### Matching a desired mean nearest-neighbour distance within a set of crystals of space group C2

In this example we ask which of 13 crystals of space group C2 has a mean nearest-neighbour distance of 2.1308 Å, within 0.0200 Å. The mean nearest-neighbour distance is calculated for one candidate at a time, using PET-OMat-S in UPET 0.3.1. We already know the mean atomic mass of all candidates. It is listed below.

```
candidate	mean atomic mass (u)
V2ZnCdO7	36
FeNi	57
TiVSi3Ge	43
Sc3Al2InN6	32
Zr2Ti2Si5Ge3	53
InCuSeS	72
KInP2S7	40
Zn4Hg2Te4SeS	107
Ga2Ag2SeS3	66
Zn2Sn2As3P	78
Ta3SiGe5	104
ScAlCdTe2S2	72
Cu3Pt7	156
```

Among crystals of space group C2, a higher mean atomic mass has mostly gone together with a larger mean nearest-neighbour distance in earlier results. This helps us decide which candidate to try next.

Our starting candidate is Zn4Hg2Te4SeS, whose mean nearest-neighbour distance is found to be 2.5939 Å. The result lies above the target. We therefore turn to KInP2S7, which has a lower mean atomic mass of 40 u, and obtain 2.2253 Å. Since the value is too high, the next candidate should have a lower mean atomic mass. We take Sc3Al2InN6 (32 u) and find 2.1374 Å. This crystal therefore meets the target of 2.1308 Å, and the search is complete. It took three runs.